Target c-axis product of resistivity and mean free path for Sn (I4_1/amd) through adjustment of the pressure

For Sn (I4_1/amd), we search for the pressure that brings the c-axis product of resistivity and mean free path to 9.16 ×10⁻¹⁶ Ω m² within 0.03 ×10⁻¹⁶ Ω m². Each run is a PBEsol calculation in Quantum ESPRESSO. Only the settings 0, 1, 2 and 3 GPa can be computed, and the search is restricted to these values.

Our starting point is 0 GPa, which gives 9.22 ×10⁻¹⁶ Ω m².

Because the first run already sat at the end of the range and came out too high, every remaining setting lies on one side of it. We therefore continued with 1 GPa and obtained 9.07 ×10⁻¹⁶ Ω m². Neither 0 GPa nor 1 GPa gives a result within the tolerance, although the target of 9.16 ×10⁻¹⁶ Ω m² lies between them and they are adjacent among the available settings. The closer of the two is 0 GPa, with 9.22 ×10⁻¹⁶ Ω m². Drawing a straight line between their results gives an estimate of about 0.4 GPa for the target.